**Finding the shear strain between [001] and [010] at which Si7SnC8 (Cm) has the desired band gap**

Calculations with PBEsol, run in VASP 6.6.1, are used to find the shear strain between [001] and [010] that gives Si7SnC8 (Cm) a band gap of 1.42 eV within 0.02 eV. Runs may be made at 0, +1.5, +3 and +4.5 %. No other settings are possible.

The first run, at 0 %, gives 1.50 eV. Since the first run was made at an extreme setting and returned a value that was too high, the search can continue in one direction only. The next run used +1.5 % and gave 1.41 eV.

The target is 1.42 eV, and this result falls within the tolerance. The search ends after two runs. Interpolating between the runs gives about +1.33 % for a value of exactly 1.42 eV.